Finding a crystal with a chosen formation energy among crystals of space group P-3m1 that contain ruthenium

The formation energy should be -0.759 eV/atom, within 0.020 eV/atom. Candidates: 10 crystals of space group P-3m1 that contain ruthenium, calculated in turn with PET-MAD-S 1.6 in UPET 0.3.1. The candidates and their mean nearest-neighbour distances, as found in earlier calculations, are as follows.

```json
[
  {"candidate": "Sc2AlRu3", "mean nearest-neighbour distance (Å)": 2.654},
  {"candidate": "Ru2SiGe", "mean nearest-neighbour distance (Å)": 2.517},
  {"candidate": "Sc3CuRu2", "mean nearest-neighbour distance (Å)": 2.761},
  {"candidate": "HfRu2N3", "mean nearest-neighbour distance (Å)": 2.157},
  {"candidate": "NbAl2Ru3", "mean nearest-neighbour distance (Å)": 2.610},
  {"candidate": "ScAl2Ru3", "mean nearest-neighbour distance (Å)": 2.618},
  {"candidate": "NbRuN2", "mean nearest-neighbour distance (Å)": 2.116},
  {"candidate": "Ru3WN4", "mean nearest-neighbour distance (Å)": 2.087},
  {"candidate": "Nb4Ru2CN", "mean nearest-neighbour distance (Å)": 2.323},
  {"candidate": "IrRu", "mean nearest-neighbour distance (Å)": 2.652}
]
```

In earlier results for crystals of space group P-3m1 that contain ruthenium, mean nearest-neighbour distance and formation energy mostly move in opposite directions: a larger mean nearest-neighbour distance goes with a lower formation energy. The next candidate is chosen on that basis. Starting with NbRuN2: -0.186 eV/atom. To bring the value down, NbAl2Ru3 is chosen for its larger mean nearest-neighbour distance (2.610 Å). Result: -0.751 eV/atom. This crystal matches the target within the tolerance, which ends the search after two runs.